For Si2GeSn3N8 (Pm), the aim is a density of 5.01 g/cm³, within 0.01 g/cm³. The question is what biaxial strain in the (010) plane gets there, and PBE+D3(BJ) calculations in SIESTA 5.4.2 answer it. Runs are possible at -1.6, -0.8, 0, +0.8 and +1.6 %, and at no other settings.

To begin with, a calculation at 0 % yields 5.08 g/cm³.

It is well established that stretching a crystal usually lowers its density. Given that the current value is too high, +0.8 % is the natural next choice, and it yields 5.01 g/cm³.

With that, the target of 5.01 g/cm³ is met within the tolerance after two runs.